For Ta2Ni3Ru2Si8 (R3m), the biaxial strain in the (0001) plane that gives a density of 7.05 g/cm³, within 0.01 g/cm³, is sought with MACE-MPA-0 calculations in MACE. Runs can be made at 0, +0.5, +1 and +1.5 % and at no other settings.

Run one: 0 %, with 7.13 g/cm³. The current value is too high. As stretching a crystal usually lowers its density, the search steps to +0.5 % and obtains 7.10 g/cm³. The last two runs, joined by a straight line, point to about +1.33 %. +1.5 % is the closest available and gives 7.05 g/cm³. That meets the target of 7.05 g/cm³ within tolerance. The search stops here, after three runs.

Every run described, listed in order:

```
strain (%),density (g/cm³)
0,7.13
0.5,7.10
1.5,7.05
```